Searching crystals of three elements for a chosen Young's modulus

We search among 11 crystals of three elements for one with a Young's modulus of 168 GPa. A difference of 10 GPa is allowed. Each candidate is calculated in turn with GFN1-xTB in tblite 0.8.0.

Earlier calculations give the volume per atom of each candidate. The table below lists them.

```json
[
  {"candidate": "Ti3SeS2", "structure": "P-6m2", "volume per atom (Å³)": 16.472},
  {"candidate": "Co3PdSi4", "structure": "Pm", "volume per atom (Å³)": 13.207},
  {"candidate": "SiGeSn3", "structure": "R3m", "volume per atom (Å³)": 29.064},
  {"candidate": "Si3Ge4Sn3", "structure": "R3m", "volume per atom (Å³)": 26.046},
  {"candidate": "B6P5N", "structure": "P31m", "volume per atom (Å³)": 10.778},
  {"candidate": "GaAlAs2", "structure": "Cm", "volume per atom (Å³)": 22.802},
  {"candidate": "Al2GaAs3", "structure": "P3m1", "volume per atom (Å³)": 22.430},
  {"candidate": "ZrSi5N8", "structure": "I-4", "volume per atom (Å³)": 11.024},
  {"candidate": "B3As2N", "structure": "Cmc2_1", "volume per atom (Å³)": 10.360},
  {"candidate": "Si3PbC4", "structure": "Cm", "volume per atom (Å³)": 12.543},
  {"candidate": "B3AsP2", "structure": "Cm", "volume per atom (Å³)": 12.343}
]
```

We choose the next candidate with a rule from earlier results. For crystals of three elements, the Young's modulus is mostly lower when the volume per atom is larger.

The first candidate is B3As2N. Its Young's modulus comes out as 410 GPa. This lies above the target. So we move to a larger volume per atom. GaAlAs2 has 22.802 Å³ and gives 76 GPa. The value is below the target. Next comes Ti3SeS2, whose volume per atom is smaller at 16.472 Å³. The result is 102 GPa. The result is too low. A crystal with a smaller volume per atom should help. We choose Co3PdSi4, at 13.207 Å³, and get 173 GPa. This crystal meets the target of 168 GPa. The search ends after four runs.